In this protocol the minimum direct gap of 12 crystals that contain magnesium is calculated one crystal after the other with G0W0@PBEsol in VASP 6.6.1 until one of them reaches 6.879 eV within 0.200 eV. The crystal structures were taken from an earlier relaxation with PBE. The candidates are listed below together with their mean atomic mass, which is known beforehand.

```
candidate         structure  mean atomic mass (u)
Y2MgTe4               P-6m2                   102
Mg2HfGeO6                R3                    40
Mg3HgO4                Cmmm                    42
MgZn3O4                Pmm2                    36
Mg2HfSiO6                R3                    35
MgO               rock salt                    20
MgSnO3     cubic perovskite                    38
Mg2TiGeO6                R3                    27
MgZn3O4                Amm2                    36
MgSiO3                  R32                    20
NaMgAs             P6_3/mmc                    41
Mg2ZrGeO6                R3                    31
```

Earlier results for crystals that contain magnesium show that those with a higher mean atomic mass mostly have a smaller minimum direct gap, and this guides the choice of the next candidate.

The first candidate is MgSnO3, for which the minimum direct gap comes out as 3.231 eV.

The result is below the target, so we continue with MgO, a candidate with a lower mean atomic mass (20 u), and obtain 6.867 eV.

With this value inside the tolerance, the crystal sought has been found, and the search ends after two runs.